The aim was to find the thickness of a film with (11-20) faces that brings the mean nearest-neighbour distance of BeGeAs2 (P3m1) to 2.264 Å, within 0.003 Å. The calculations used PET-MAD-S 1.6 in UPET. No setting other than 3.8, 5.7, 7.6 and 9.5 Å is accessible to the calculations.

The starting point was 3.8 Å, which gave 2.225 Å. The search began at an extreme setting. That run gave a value below the target. All remaining candidates therefore lie on one side. The next run, at 5.7 Å, gives 2.265 Å. This meets the tolerance. In total, the search required two runs.